Finding a crystal with a given effective hole mass among crystals of space group I-4m2

This section searches 13 crystals of space group I-4m2 for one with an effective hole mass of 3.67 mₑ, to within 0.20 mₑ. Candidates are calculated one at a time with PBE in Quantum ESPRESSO 7.5. The following table collects the band gap of every candidate, taken from earlier calculations.

| candidate | band gap (eV) |
|---|---|
| Cs5SrCaP3 | 0.321 |
| ZrGeO4 | 2.836 |
| VInSi2O8 | 1.057 |
| Zr2HfSiO8 | 4.138 |
| Mg5Te2SeS2 | 1.866 |
| VGaSi2O8 | 1.238 |
| Li2TiPbO4 | 0.394 |
| ScNbSi2O8 | 2.867 |
| Hf2SiSnO8 | 3.380 |
| Al3SbAs2 | 1.087 |
| TiSi4C5 | 1.008 |
| AlGa2As3 | 0.633 |
| Cd5TeSe2S2 | 0.399 |

For crystals of space group I-4m2, it is known from earlier results that the band gap and the effective hole mass mostly rise together: those with a larger band gap tend to have a larger effective hole mass. This served as a guide in choosing.

1. The search begins with VInSi2O8, for which the calculation gives 2.23 mₑ.
2. This is too low, so a crystal with a larger band gap is tried next: Mg5Te2SeS2, whose band gap is 1.866 eV. It gives 0.75 mₑ.
3. For Mg5Te2SeS2, the value moved away from the target rather than towards it. The band gap therefore does not determine the outcome on its own, and the search goes on. Since the result lies below the target, the next candidate should have a larger band gap. This is Hf2SiSnO8, with 3.380 eV, and its calculation gives 3.57 mₑ.

With this result the search is complete: this crystal is the one that was looked for, and it took three runs to find it.